**Finding the pressure for a target density in KGeAsCl2 (P-6m2)**

The question is at which pressure the density of KGeAsCl2 (P-6m2) reaches 2.987 g/cm³, within 0.020 g/cm³. Calculations with PBE in GPAW 26.7.0 answer it. Runs can be carried out at 0, 1.5, 3 and 4.5 GPa and at no other settings.

A first calculation at 4.5 GPa yields 3.242 g/cm³.

The current value is too high. From physics, pressure raises the density. The search therefore moves to 1.5 GPa. This run gives 2.999 g/cm³. This value is close enough to 2.987 g/cm³. The search ends after two runs.